Among 13 crystals that contain selenium, a crystal with a minimum direct gap of 7.1 eV, within 0.2 eV, was sought. Candidates were calculated one after another using PBE0@PBE in GPAW 26.7.0. The crystal structures had been relaxed with r2SCAN before these calculations. The candidates and their known mean atomic mass were as follows.

```
candidate     structure  mean atomic mass (u)
Ga2HgSe4            I-4                 93.70
MgZn3Se3S            Pm                 61.18
K3SeO4F          I4/mcm                 31.03
Ge2TeSe              Cm                 87.96
MgSe           wurtzite                 51.64
Na2CdSe2O6         R-3m                 37.48
CaSe2            I4/mmm                 66.01
Mg3Cd3Te5Se        P3m1                 93.93
InAgSeS      I2_12_12_1                 83.43
Tl2CdSe2O6         R-3m                 70.46
HfSiSe4        I4_1/amd                 87.08
Cd4Se3S            P3m1                 89.83
Ba2YInSe5        Cmc2_1                 97.03
```

Candidates were picked using a trend seen in earlier results for crystals that contain selenium, where those with a higher mean atomic mass mostly showed a smaller minimum direct gap. MgSe was calculated first and gave 4.3 eV. The result was below the target, so the next candidate had a lower mean atomic mass. This was K3SeO4F (31.03 u), which gave 7.1 eV. This crystal was accepted as the one sought, which ended the search.